Target: an energy above the bulk of 0.37 J/m², within 0.02 J/m², from a pool of 14 sheets that contain oxygen. Each run covers one candidate, using r2SCAN+rVV10 in VASP.

The table below lists the layer spacing for each candidate, as known from earlier calculations.

```
candidate,form,layer spacing (Å)
CoH2O2,4 layers,4.5381
NiH2O2,2 layers,4.4731
Hg2MoO4,2 layers,5.8743
MoO3,2 layers,6.9437
SnPHO3,2 layers,6.0830
WMo3O12,2 layers,7.0611
SnPbO2,2 layers,5.0697
CdH2O2,3 layers,4.5858
Bi2BrClO2,2 layers,7.8678
CrClO,2 layers,7.7182
HfSnO3,2 layers,6.8300
SnPb3O4,2 layers,5.0682
PbO,4 layers,6.1179
FeH2O2,3 layers,4.4725
```

For sheets that contain oxygen, earlier results mostly pair a larger layer spacing with a lower energy above the bulk. Candidates are picked with this in mind.

Starting from SnPbO2, the calculated energy above the bulk is 0.42 J/m².

Too high. Moving to a larger layer spacing, we try Hg2MoO4 (5.8743 Å) and get 0.69 J/m².

Contrary to the rule of thumb, Hg2MoO4 moved further from the target. Layer spacing alone does not decide the outcome, and we carry on. With the result too high, we turn to Bi2BrClO2, which has a larger layer spacing (7.8678 Å). Result: 0.37 J/m².

Here the search ends, since this is the crystal that was looked for.